Target ionisation energy among films with (110) faces

The aim was to find which of 12 films with (110) faces had an ionisation energy of 5.10 eV, within 0.10 eV. The ionisation energy was calculated for one candidate at a time with r2SCAN in the unnamed plane-wave code.

The candidates, with their band gap from earlier calculations, were as follows.

| candidate | crystal structure | film | band gap (eV) |
|---|---|---|---|
| Sr2SnO4(110) | Cmce | 7.8 Å | 2.95 |
| NbN(110) | I4_1md | 9.3 Å | 0.46 |
| NiWO4(110) | P2/c | 7.1 Å | 1.61 |
| Ba3ZnN2O(110) | P4/mmm | 5.7 Å | 0.93 |
| Mg2SbN3(110) | Cmc2_1 | 5.1 Å | 1.10 |
| NbRuSb(110) | half-Heusler | 8.7 Å | 0.18 |
| BeSe(110) | zinc blende | 3.7 Å | 4.03 |
| AlN(110) | zinc blende | 9.3 Å | 3.15 |
| GaSb(110) | zinc blende | 17.1 Å | 0.69 |
| CaMgGe(110) | half-Heusler | 4.8 Å | 0.82 |
| YSc2N3(110) | I4/mmm | 9.3 Å | 0.45 |
| CuI(110) | zinc blende | 6.3 Å | 1.24 |

Among films with (110) faces, earlier results had shown that the ionisation energy was mostly higher where the band gap was larger. The candidates were picked with this in mind.

For NiWO4(110), the first candidate, the ionisation energy came out as 7.72 eV. The result was too high. Next came NbRuSb(110), with a smaller band gap of 0.18 eV, which gave 4.27 eV. A straight line through the last two results put the target at a band gap of about 0.52 eV. Of the candidates left, NbN(110) came nearest, at 0.46 eV, and gave 2.96 eV. Against the rule of thumb, NbN(110) took the result further from the target. The band gap was clearly not the only factor, and the search continued. Since the value fell short of the target, CuI(110), with its larger band gap of 1.24 eV, was taken next, giving 5.04 eV. This was the crystal that was sought, and the search stopped after four runs.